This search determines the biaxial strain in the (001) plane that brings the strain normal to the plane of W4Se3S5 (Pm) to 0.36 %, within 0.03 %. Calculations use PBE+D3(BJ) and are performed in VASP. Runs are available only at the following settings: -1, -0.5, +0.5 and +1 %.

First run: setting +1 %, result -0.34 %. The current result is too low. It is known that a crystal that is stretched in a plane usually gets thinner across it. Accordingly, -0.5 % is chosen next. Result: 0.17 %. From a linear estimate the target lies at about -1.06 %. At -1 %, the nearest available setting, the value is 0.36 %. The result agrees with the target of 0.36 % within the tolerance. The search is complete after three runs.